To find which of 11 crystals of space group P4/mmm reaches a bulk modulus of 236.0 GPa within 8.0 GPa, calculations with MACE-MPA-0 in MACE are made candidate by candidate.

The table below summarises the volume per atom of the candidates, known from earlier calculations.

| candidate | volume per atom (Å³) |
|---|---|
| NiMo | 13.401 |
| GeSnPb2Se4 | 27.929 |
| TaNbCo6 | 12.180 |
| Sr2ZrRuO6 | 13.784 |
| NbCu6Mo | 13.299 |
| BaCa2PbSe | 38.670 |
| Sr2TaAlO6 | 12.447 |
| TiVFe2 | 12.357 |
| Mn2TeSe | 22.095 |
| SrZnO2 | 14.230 |
| Ba3Zr2TiO9 | 14.694 |

For crystals of space group P4/mmm, earlier results indicate that the bulk modulus is mostly lower where the volume per atom is larger. The search uses this as a guide.

The first candidate is GeSnPb2Se4, and its bulk modulus comes out as 47.6 GPa. The value falls short, so the choice falls on a smaller volume per atom: TaNbCo6 (12.180 Å³) yields 237.7 GPa. Since this is within the tolerance of the target value, this crystal is the one that was looked for, found after two runs.